The number of layers at which the band gap of MoS2 (R3m) reaches 2.131 eV, within 0.010 eV, is sought here by calculations with non-SCC DFTB+LJ in DFTB+. The geometries used here had been obtained beforehand by relaxation with PBE+D3(BJ). The settings considered here are restricted to 1, 2, 3 and 5 layers.

A first calculation at 3 layers gives 1.884 eV.

Since the value is too low and the direction of change is not yet known, a second calculation is carried out at 1 layer, yielding 2.133 eV. The result is therefore sufficiently close to the target of 2.131 eV, and no further runs were needed.